## Finding the biaxial strain in the (001) plane that gives ZrTiO4 (I-4m2) a chosen band gap

The aim is to find the biaxial strain in the (001) plane at which ZrTiO4 (I-4m2) has a band gap of 2.069 eV, to within 0.010 eV. Each trial setting is calculated with PBEsol using VASP. Runs are available at -1, 0, +1 and +2 % and at no other settings.

The search opens with a run at −1 %, which gives 2.322 eV.

With the first run at a limit of the range and its value too high, the remaining choices all lie on one side. The run at +1 % yields 2.143 eV.

From the last two results, a linear estimate places the target at roughly +1.8 %. The run at +2 %, the nearest available setting, yields 2.069 eV.

The result is close enough to the target of 2.069 eV, and no further runs are needed.